The task is to find the pressure at which GeTe (R3m) has a lattice parameter c of 10.33 Å, within 0.01 Å. The calculations use SCAN in VASP 6.6.1. Results can be obtained at 0, 0.5, 1 and 2 GPa only.

The first run is at 0 GPa and gives 10.59 Å. So far the value is too high. It is known that pressure usually shortens the lattice parameters. This points to 0.5 GPa as the next setting. The result is 10.51 Å. Joined by a straight line, the last two runs reach the target at about 1.62 GPa. So the next run is at 2 GPa, the nearest setting available. It gives 10.33 Å. This is within the tolerance. The search ends.